## Selecting among crystals that contain molybdenum by shear modulus

Which of 10 crystals that contain molybdenum has a shear modulus of 29 GPa, within 1 GPa? The shear modulus is determined for one candidate at a time with SevenNet using SevenNet-l3i5+D3(BJ).

For each of the candidates, the formation energy has already been calculated in earlier work, and these values are collected in the table below.

| candidate | structure | formation energy (eV/atom) |
|---|---|---|
| W3MoSe2S6 | Cm | −0.8831 |
| Mo4Te3SeS4 | Cm | −0.6529 |
| Mo4TeSe6S | Pm | −0.6663 |
| W3MoTe2Se6 | Pm | −0.4757 |
| WMo3Te2S6 | Pm | −0.7723 |
| WMoSe2S2 | P-6m2 | −0.7860 |
| WMo3S8 | Pm | −1.0054 |
| WMo3Te2SeS5 | Pm | −0.7342 |
| MoS2 | P6_3/mmc | −1.0125 |
| MoTeSe | P-6m2 | −0.4754 |

The choice of candidates was guided by earlier results for crystals that contain molybdenum, in which a higher formation energy is mostly accompanied by a lower shear modulus.

The first calculation, for WMo3Te2SeS5, returns 20 GPa.

The value lies below the target, which points to a candidate whose formation energy is lower. For MoS2, with −1.0125 eV/atom, the result is 29 GPa.

As this result meets the target within the tolerance, this crystal is the one being looked for, and the search was complete after two runs.